### A chosen formation energy sought among crystals of three elements

Target: a formation energy of -1.39 eV/atom within 0.06 eV/atom, among 9 crystals of three elements. Each candidate is calculated in turn with PBE+U in VASP 6.6.1. The volume per atom of the candidates, from earlier calculations:

```
candidate,structure,volume per atom (Å³)
SrFe3O4,R-3c,12.89
K2V5O10,P1,14.79
MnBi4O8,P6_3mc,16.98
GdIr2P2,P3_221,18.33
GdNi8Si3,C2/c,12.35
GdGaSb2,P6/mmm,26.32
LiMn3O4,C2/m,10.50
GdDy4Ga3,I4/mcm,25.94
CrOsO4,C2/m,10.70
```

Among crystals of three elements, those with a larger volume per atom have mostly had a higher formation energy in earlier results, which guides the search. For GdIr2P2, the first candidate, formation energy is -0.91 eV/atom. The value is above the target, so the next candidate has a smaller volume per atom. This is K2V5O10 (14.79 Å³), which gives -2.45 eV/atom. By a straight line through the last two results, the target lies near a volume per atom of 17.23 Å³. MnBi4O8, at 16.98 Å³, comes nearest and gives -1.52 eV/atom. No match found. The wanted crystal should have a volume per atom from 16.98 Å³ to 18.33 Å³, and none of the remaining candidates lies there. The nearest result was that of MnBi4O8, -1.52 eV/atom.